**Finding the biaxial strain in the (001) plane at which K2SiF6 (Fm-3m) reaches a target band gap**

The band gap of K2SiF6 (Fm-3m) depends on the biaxial strain in the (001) plane. Using PBEsol in VASP, we search for the setting that brings it to 7.460 eV, within 0.009 eV. Only the settings 0, +0.75, +1.5 and +2.25 % can be used in the calculations.

Starting at 0 %, the value comes out as 7.479 eV.

An initial value above the target, obtained at the limit of the range, left settings on only one side to try. Next was +0.75 %: 7.434 eV. The search ends without a setting that meets the tolerance. Between the neighbouring settings 0 % and +0.75 % the result passes the target of 7.460 eV, yet both results lie outside the tolerance. The best available is 0 %, which gives 7.479 eV, and a straight-line estimate puts the target at about +0.32 %.